The runs below search for the biaxial strain in the (10-10) plane that gives IrRu6 (P-3m1) a density of 14.27 g/cm³, allowing 0.02 g/cm³ either way. They were done with PBEsol in VASP. The settings covered by the runs are -0.8, 0, +0.8 and +1.6 %. No other settings can be checked with this data.

A first run is made at 0 %. It gives 14.11 g/cm³.

Because stretching a crystal usually lowers its density, a value that is too low tells us which side to search next. The next setting is -0.8 %, with a result of 14.26 g/cm³. The result is within the tolerance, so the search stops here.